# Share of Y replaced by Sc as a means of setting the transverse speed of sound of YS (rock salt)

At what share of Y replaced by Sc does the transverse speed of sound of YS (rock salt) reach 3.41 km/s, within 0.06 km/s? We answer this with PET-OMAD-S calculations in UPET. Runs are limited to 0, 25, 50, 75 and 100 %, and no intermediate settings are available.

We begin at 25 %, which gives 3.06 km/s. The value falls short of the target. Since one run alone does not indicate the direction, we try 0 % next and obtain 2.87 km/s. A linear estimate from the last two results places the target near 71 %. We therefore run at 75 %, the closest available setting, and obtain 3.58 km/s. A straight line through the last two runs reaches the target at about 57 %. The nearest available setting is 50 %, which gives 3.26 km/s. The target of 3.41 km/s falls between the results obtained for 50 % and 75 %, two adjacent settings, and both miss it by more than the tolerance. The search therefore ends with 50 % as the closest setting, at 3.26 km/s. A straight line through the two results reaches the target near 62 %.

The runs described above are listed in the table below in the order in which they were carried out.

```
share replaced (%)  transverse speed of sound (km/s)
25                                              3.06
0                                               2.87
75                                              3.58
50                                              3.26
```